Searching over biaxial strain in the (001) plane for a target minimum direct gap in HfO2 (P2_1/c)

The task is to find the biaxial strain in the (001) plane at which HfO2 (P2_1/c) has a minimum direct gap of 4.021 eV. A result within 0.007 eV counts. We use vdW-DF-cx in SIESTA 5.4.2. The structures used here were not relaxed with the same method. They had been relaxed with PBEsol first. Our choice is limited to 0, +1.5, +3 and +4.5 %. Any other setting is outside what we can compute.

Run one, at +4.5 %, gives 3.873 eV.
We started at the extreme setting. The value was too low. So we can only move in one direction, and +3 % comes next. It gives 3.933 eV.
From a straight line through the last two results, we expect the target near +0.8 %. The nearest setting on offer is +1.5 %. There we get 3.984 eV.
A linear estimate gives about +0.4 %. We pick 0 %, the closest available setting. The run gives 4.022 eV.
The result lies within the tolerance. The search is over after four runs.